Exercise: at which strain along [001] under uniaxial stress does the density of SrSe (rock salt) reach 4.62 g/cm³, within 0.01 g/cm³? Calculations with PBEsol in Quantum ESPRESSO 7.5 answer this. We may compute the crystal at -2.4, -1.2, 0, +1.2 and +2.4 % and at no other setting.

A first run at -2.4 % yields 4.74 g/cm³. So far the result is too high, and stretching a crystal usually lowers its density. This points to -1.2 %, which gives 4.70 g/cm³. The last two runs, joined by a straight line, meet the target at about +1.2 %. At +1.2 %, the nearest setting, the result is 4.61 g/cm³. This is within the tolerance, and the search stops here, after three runs.